**Search among crystals that contain oxygen for a set band gap**

Goal: among 11 crystals that contain oxygen, find one with a band gap of 4.05 eV (tolerance 0.10 eV). Each candidate is calculated separately in GPAW 26.7.0 at the HSE06@PBE level. Relaxation of the structures was done separately, with PBE, before the runs listed here.

Known mean atomic masses of the candidates:

```
candidate,structure,mean atomic mass (u)
LiH2ClO,Cmcm,12.08
Cd2SiO4,I4/mmm,45.27
Ba2SrO3,P-3m1,68.38
BaSrCaMgSn2O8,P3m1,46.77
BaSrZr2O6,P4/mmm,50.34
YAl3O6,Cm,26.58
Ca3ZrSn2O9,Cmmm,39.52
MgO,wurtzite,20.15
Mg3ZnO4,I4/mmm,25.29
Tl6SeO6,R-3,107.79
InNO4,P3_221,32.14
```

Guide for the choice: in earlier results for crystals that contain oxygen, a higher mean atomic mass mostly comes with a smaller band gap.

Beginning with Tl6SeO6 gives 2.34 eV.

The result lies below the target. The next candidate therefore has a lower mean atomic mass: Ba2SrO3, at 68.38 u, which gives 3.98 eV.

Search ends at Ba2SrO3, which gives 3.98 eV.